Picking out one of the crystals that contain titanium by its density

The question is which of 10 crystals that contain titanium reaches a density of 12.525 g/cm³, give or take 0.300 g/cm³. Each candidate gets its own MACE-MPA-0 calculation in MACE 0.3.16. We start from the mean atomic mass of each candidate, which is already known:

```
candidate          mean atomic mass (u)
Zr3Ti3C4 (P3m1)                   46.53
CaMgTi2O6 (I-42m)                 25.61
Ti3N2O3 (Cmc2_1)                  27.45
Ti2GeC (P6_3/mmc)                 45.09
TiTa6SiC4 (P-6m2)                100.81
Zr2Ti2SiGe (P4mm)                 63.15
Ti2WC3 (I4/mmm)                   52.60
LaTi2O6 (I-42m)                   36.74
Ti4Al2PC (P-3m1)                  36.05
TiTa3C4 (Pm-3m)                   79.85
```

Here's a helpful pattern: among crystals that contain titanium, the mean atomic mass and the density tend to rise together. A higher mean atomic mass mostly means a higher density. We start with Ti3N2O3, and its density comes out at 3.844 g/cm³. Too low. Next is TiTa3C4, whose mean atomic mass is higher at 79.85 u, and it gives 12.147 g/cm³. Since the result is below the target, we pick TiTa6SiC4 with its higher mean atomic mass of 100.81 u. That gives 12.695 g/cm³. That matches the target of 12.525 g/cm³ within the tolerance, so this crystal is the one we wanted.